**Maximum atomic spin moment of In2CoNi (P4/mmm) as a function of biaxial strain in the (001) plane**

Calculations with PBEsol in VASP 6.6.1 were run to find the biaxial strain in the (001) plane that brings the maximum atomic spin moment of In2CoNi (P4/mmm) to 0.647 μB, within 0.010 μB. Only the following settings are available for the runs: -2.4, -1.6, -0.8 and 0 %.

The search begins at 0 %, which gives 0.702 μB.

A value that is too high, from a first run at an extreme setting, leaves settings on one side only. Next in line was -0.8 %, which gave 0.648 μB.

With this, the search is complete after two runs.